The task is to find which of 12 crystals of space group P3m1 comes to an elastic constant C44 of 19.7 GPa, allowing 2.0 GPa. The candidates are calculated with SevenNet-0 in SevenNet 0.13.0, one at a time.

Earlier calculations give the mean nearest-neighbour distance for every candidate, as shown in the following table.

| candidate | mean nearest-neighbour distance (Å) |
|---|---|
| Mg3Se2S | 2.5305 |
| MnCo9PtRu | 2.4863 |
| ZnInNiSb | 2.5868 |
| V2AlCu | 2.6676 |
| Zn4SiGeO8 | 1.8336 |
| LaGdO3 | 2.3672 |
| InNiAg | 2.7010 |
| La2LuScO6 | 2.2383 |
| Si3SnC2 | 1.9858 |
| TaFe8W3 | 2.4603 |
| Si7SnC8 | 1.9113 |
| ZrWN | 2.2213 |

For crystals of space group P3m1, previous calculations suggest that a larger mean nearest-neighbour distance usually goes together with a smaller value of the elastic constant C44. The search made use of this trend. The first calculation is for TaFe8W3 and gives 63.8 GPa. Since the result is above the target, a crystal with a larger mean nearest-neighbour distance is chosen next. This is InNiAg, whose mean nearest-neighbour distance is 2.7010 Å, and it gives 7.2 GPa. A linear estimate points to a mean nearest-neighbour distance of about 2.6478 Å. Among the remaining crystals, V2AlCu is closest (2.6676 Å). For it, 19.9 GPa is found. Since this lies within the tolerance, this crystal is the one being searched for.